### Searching crystals that contain silver for a given density

The task is to pick, from 12 crystals that contain silver, a crystal whose density is 6.64 g/cm³, within 0.20 g/cm³. The density is computed with EAM in LAMMPS 22 Jul 2025, one candidate after another. The mean atomic mass is already known for every candidate, as listed below.

```
candidate          mean atomic mass (u)
Al3Cu3Ag (R3m)                     54.2
Ti2Al5Ag (P2)                      42.3
AlAg (Pbcm)                        67.4
AgMo7 (Im-3m)                      97.4
Co2CuAg (P2/m)                     72.3
Co9CuAg2 (Pm)                      67.5
AlCoAgPt (F-43m)                   97.2
Ti3Ag5 (Amm2)                      85.4
ZrAg (R-3m)                        99.5
NiCu8Ag6Pt (Pm)                    88.1
Al12Ag3Au (Im-3m)                  52.8
CoCuAgPd (P3m1)                    84.2
```

Earlier results show that, for crystals that contain silver, those with a higher mean atomic mass mostly have a higher density. The choice of candidates follows this. The first candidate, Al12Ag3Au, gives 5.23 g/cm³. The value is below the target. A crystal with a higher mean atomic mass is needed, so I took AlAg (mean atomic mass of 67.4 u), and it gives 6.66 g/cm³. So this is the one, and the search ends after two runs.